## Searching among crystals that contain oxygen for a chosen maximum zone-centre phonon frequency without LO shift

Which of 13 crystals that contain oxygen has a maximum zone-centre phonon frequency without LO shift of 451.5 cm⁻¹, within 10.0 cm⁻¹? To answer this, the maximum zone-centre phonon frequency without LO shift of one candidate after another is calculated with SevenNet-0 in SevenNet.

For each candidate, the mean nearest-neighbour distance has been computed before. The following table lists these values.

```
candidate             mean nearest-neighbour distance (Å)
YOF (R-3m)                                         2.3406
SrTi3Pb2O9 (Amm2)                                  2.0168
La2LuYO6 (Pm)                                      2.2575
Sr2MgPb2O7 (P-42_1m)                               2.1129
BaSc2HfO6 (I-42m)                                  2.1392
BaCaSnO4 (Cmc2_1)                                  2.1893
Si2Sb2O7 (Fd-3m)                                   1.9319
MoSnPbO6 (P312)                                    2.0421
In6IrSn2O8 (Fm-3m)                                 2.1772
ScTa2GaO8 (Imm2)                                   1.9886
Sc2AlGaO6 (P-6m2)                                  1.9541
Sr2CdPdO4 (P4/mmm)                                 2.1629
LiCoO2 (R-3m)                                      1.9815
```

In earlier results for crystals that contain oxygen, candidates with a larger mean nearest-neighbour distance have mostly had a lower maximum zone-centre phonon frequency without LO shift. This is used here to narrow the choice.

The search starts with Sc2AlGaO6. Its calculated maximum zone-centre phonon frequency without LO shift is 744.4 cm⁻¹.

The value is above the target. The next candidate therefore has a larger mean nearest-neighbour distance: La2LuYO6, at 2.2575 Å, gives 519.7 cm⁻¹.

As the result exceeds the target, we turn to a crystal with a larger mean nearest-neighbour distance, namely YOF (2.3406 Å), which yields 453.1 cm⁻¹.

That value is close enough to the target of 451.5 cm⁻¹, so this crystal is the one sought.